**The pressure at which SrPd2As2 (I4/mmm) reaches a chosen density**

The density of SrPd2As2 (I4/mmm) depends on the pressure, and the task is to find the setting at which it equals 8.20 g/cm³ within 0.03 g/cm³. All calculations use LDA in VASP. The calculations are possible at the settings 0, 2, 4 and 8 GPa and at no others.

At 2 GPa, the first run gives a value of 8.04 g/cm³. Pressure raises the density, as is known from physics. With the current value too low, this fixes the side on which the next setting lies, and 8 GPa was therefore run. Its result was 8.44 g/cm³.

The last two runs define a straight line that crosses the target at about 4.4 GPa. Of the available settings, 4 GPa is closest, and it yields 8.18 g/cm³. With this result the target of 8.20 g/cm³ is met within the tolerance, and the search ends.